The density of states near the Fermi level of 12 crystals that contain tungsten is calculated one by one with PBE in VASP until one comes to 0.584 states/eV per atom within 0.020 states/eV per atom.

Known volume per atom of the candidates, from earlier calculations:

```json
[
  {"candidate": "Hf2CrWN2", "structure": "P4mm", "volume per atom (Å³)": 12.6},
  {"candidate": "WMo2", "structure": "I4/mmm", "volume per atom (Å³)": 15.9},
  {"candidate": "ZrWC2", "structure": "R-3m", "volume per atom (Å³)": 11.6},
  {"candidate": "NbW2C3", "structure": "Immm", "volume per atom (Å³)": 10.7},
  {"candidate": "TiW", "structure": "CsCl type", "volume per atom (Å³)": 16.0},
  {"candidate": "Mn2AlW", "structure": "Heusler", "volume per atom (Å³)": 12.8},
  {"candidate": "Ti3Zn4W3", "structure": "Amm2", "volume per atom (Å³)": 15.4},
  {"candidate": "Ta2W", "structure": "P-3m1", "volume per atom (Å³)": 17.5},
  {"candidate": "W2C", "structure": "P-31m", "volume per atom (Å³)": 12.7},
  {"candidate": "WC", "structure": "rock salt", "volume per atom (Å³)": 10.5},
  {"candidate": "W2MoN3", "structure": "Amm2", "volume per atom (Å³)": 10.3},
  {"candidate": "WB2", "structure": "P6/mmm", "volume per atom (Å³)": 8.9}
]
```

The candidates are crystals that contain tungsten. Earlier results for crystals that contain tungsten indicate that a larger volume per atom mostly comes with a higher density of states near the Fermi level, and this guides which candidate is tried. The search begins with Mn2AlW, whose density of states near the Fermi level comes out at 0.743 states/eV per atom. Too high: the search moves to a smaller volume per atom, choosing ZrWC2 (11.6 Å³). The result is 0.288 states/eV per atom. The last two results, joined by a straight line, point to a volume per atom of about 12.4 Å³. Of the remaining crystals, Hf2CrWN2 (12.6 Å³) is nearest, with 0.456 states/eV per atom. By linear estimate from the last two results, the target lies near a volume per atom of 13.4 Å³. The closest remaining candidate, W2C at 12.7 Å³, gives 0.584 states/eV per atom. This crystal is the one sought, and the search ends after four runs.